Which of 10 crystals that contain barium has a refractive index at 589 nm with excitons of 1.58, within 0.04? Candidates were calculated one at a time using HSE06+BSE in VASP 6.6.1. The crystal structures had been relaxed with HSE06 beforehand.

The mean atomic mass of each candidate was already known and is listed below.

| candidate | mean atomic mass (u) |
|---|---|
| BaSnF6 (R-3m) | 46 |
| Ba2MgS3 (P-3m1) | 66 |
| Ba2TaAsO6 (Fm-3m) | 63 |
| BaSiF6 (R-3m) | 35 |
| BaZrO3 (cubic perovskite) | 55 |
| BaGeF6 (R-3m) | 40 |
| BaTiO3 (R3m) | 47 |
| Ba2ZrTiO6 (Cmcm) | 51 |
| BaMoO4 (I4_1/a) | 50 |
| Ba2YTaO6 (C2/m) | 64 |

Among crystals that contain barium, earlier data showed mean atomic mass and refractive index at 589 nm with excitons mostly rising together: a higher mean atomic mass usually meant a higher refractive index at 589 nm with excitons. Candidates were picked accordingly.

BaZrO3 was calculated first. Its refractive index at 589 nm with excitons came out at 2.24.

With the result too high, the search moved to a lower mean atomic mass: BaGeF6 (40 u), which gave 1.56.

The requirement was met, and no further crystals were examined.